Among 12 crystals of space group C2/m I want to find one with an effective hole mass of 0.403 mₑ, within 0.060 mₑ. The effective hole mass is computed with r2SCAN in VASP for one candidate after another.

Earlier calculations give me the band gap for each candidate, as follows.

```
candidate	band gap (eV)
WPb2O5	3.30
Ga4GeO8	2.96
YSc6InN8	0.80
MgVS2	1.20
Sc6AlInN8	0.99
Y3Al4N7	1.63
LaYO3	4.41
K2BrCl	5.26
TaSN	1.29
HfSi2GeO8	4.12
LuYO3	4.74
ZrPtSn2S8	0.86
```

Within crystals of space group C2/m, earlier results point to a trend: the band gap and the effective hole mass mostly increase together. I choose the next candidate with this in mind.

Starting with LaYO3, I get 1.983 mₑ. That is too high, so I turn to a crystal with a smaller band gap: MgVS2, at 1.20 eV. It gives 1.360 mₑ. Too high, then. I move to ZrPtSn2S8, whose band gap is smaller at 0.86 eV, and get 0.944 mₑ. The result is too high. The next candidate should have a smaller band gap, so I take YSc6InN8, with 0.80 eV, and obtain 0.404 mₑ. The result lies within the tolerance of the target, which makes this the crystal I wanted.